### Mean nearest-neighbour distance of Ga2In6Te3Se5 (Pm) as a function of share of In replaced by Al

We look for the share of In replaced by Al at which Ga2In6Te3Se5 (Pm) has a mean nearest-neighbour distance of 2.5043 Å. A deviation of up to 0.0020 Å is accepted. Each run is an LDA calculation with SIESTA. Runs can be done at 0, 16.7, 66.7, 83.3 and 100 % and nowhere else. Any answer has to come from one of these settings.

Run 1 is at 0 % and gives 2.6277 Å. Run one sat at the edge of the available settings. The value it gave was too high. So the search can only move one way from here. Next up is 66.7 %, which gives 2.5056 Å. That is within the tolerance of the target. The search ends here.